The task is to find, among 11 crystals that contain bismuth, one whose band gap is 3.26 eV, within 0.10 eV. I calculate candidates one by one with PBE in Quantum ESPRESSO. For the structures, I rely on relaxations done with r2SCAN before the present calculations.

For each candidate, the mean atomic mass is already known. The table gives it.

| candidate | structure | mean atomic mass (u) |
|---|---|---|
| Ag9AuBi2 | Cmmm | 132 |
| Ba2NbBiO6 | Amm2 | 67 |
| Li3Bi | Fm-3m | 57 |
| Au4PbBi | F-43m | 201 |
| Cs3BiAs2F18 | P-3 | 46 |
| Li6BiSb | Pmmn | 47 |
| WBi2O6 | Cmce | 78 |
| Li6BiSb | P4/mmm | 47 |
| AuBiTeSe | R3m | 153 |
| NaBiF4 | R-3m | 51 |
| ScAlBi2O6 | P4/mmm | 59 |

Among crystals that contain bismuth, a higher mean atomic mass mostly goes with a smaller band gap, according to earlier results. That guides which candidate I try.

WBi2O6 goes first, at 0.79 eV. The result falls short, so a crystal with a lower mean atomic mass comes next. For Li6BiSb (Pmmn) (47 u) I get 0.46 eV. The result for Li6BiSb (Pmmn) moves away from the target, against the rule of thumb, so the mean atomic mass is not all that counts. Since the result lies below the target, I pick Cs3BiAs2F18, whose mean atomic mass is lower at 46 u. It gives 3.23 eV. It falls within the tolerance, so this crystal is the one, found after three runs.